Calculations with PBEsol in VASP determine the biaxial strain in the (001) plane that brings the minimum direct gap of SiGeN2O (P2_1) to 3.628 eV within 0.030 eV. The available settings are limited to -2.4, -1.2, 0, +1.2 and +2.4 %.

The first run, at 0 %, gives 3.814 eV. The value is too high, and the direction is not yet known. A second run at -2.4 % gives 4.074 eV.

A straight line through the last two runs reaches the target at about +1.7 %. The nearest available setting, +1.2 %, gives 3.644 eV. The search is complete after three runs, as this result lies within tolerance.